The aim is to find the thickness of a film with (111) faces at which CdF2 (fluorite) has a minimum direct gap of 5.358 eV, to within 0.004 eV. Calculations were carried out with HSE06@PBE in GPAW 26.7.0. The crystal structures used here had previously been relaxed with PBE. Runs can be carried out at 9.5, 12.7, 15.8 and 19 Å and at no other settings.

The first run, at 19 Å, gives 5.310 eV. With the first run at the outermost setting and its value too low, only settings on the opposite side are left to consider. The next run, at 12.7 Å, gives 5.358 eV. This value meets the target within the tolerance, and the search is therefore complete.